## Search over share of Li replaced by Na for a wanted mean nearest-neighbour distance of Li3TaSe3S (R3m)

The question was at which share of Li replaced by Na the mean nearest-neighbour distance of Li3TaSe3S (R3m) reaches 2.39 Å, within 0.01 Å. It was answered by calculations with PBEsol in the unnamed plane-wave code. No runs can be made at settings other than 0, 33.3, 66.7 and 100 %.

First, a run at 66.7 % was made, giving 2.48 Å. Too high a value was obtained, and one run does not show which way to go. A second run at 0 % gave 2.39 Å. With this result the target of 2.39 Å is reached within the tolerance, and the search was ended after two runs.